Screening crystals that contain gallium by maximum atomic spin moment

Which of 16 crystals that contain gallium has a maximum atomic spin moment of 6.64 μB, within 0.20 μB? The maximum atomic spin moment is calculated with PBE+U in VASP 6.6.1, one candidate at a time.

Below is the volume per atom for each candidate, as found in earlier calculations.

```
candidate,volume per atom (Å³)
GdAlGa6Ag3 (R-3c),19.07
Eu2GaInO5 (Ima2),15.09
GaCoAg2F7 (Imma),13.92
AlGaFe4O8 (F-43m),10.61
MnGa2O4 (spinel),11.29
Gd4Ga12Pt (Im-3m),19.34
Gd3Ga2Cu6 (Im-3m),17.80
GaIn2Co3O9 (Cmcm),11.41
LiGaFeF6 (P321),11.56
Mn2Ga2In2O9 (Pbam),12.13
Li3Mn2GaO6 (C2/m),9.54
GdMn6GaGe5 (P6mm),14.69
Gd2MnGa8 (P4/mmm),19.08
GdGa2Au2 (P4/nmm),20.38
Eu4Ga12Pd (Im-3m),20.87
GdGa3Ni2 (Cmcm),16.31
```

For crystals that contain gallium, earlier results link a larger volume per atom to a larger maximum atomic spin moment in most cases, which helps pick the next candidate. The first candidate is AlGaFe4O8, with a maximum atomic spin moment of 4.14 μB. That is too low, so the next candidate has a larger volume per atom: GdGa3Ni2, at 16.31 Å³. It gives 6.96 μB. A linear estimate from the last two results gives a volume per atom of about 15.66 Å³. The closest remaining candidate is Eu2GaInO5, with 15.09 Å³. It gives 6.73 μB. This crystal meets the target of 6.64 μB, and the search ends after three runs.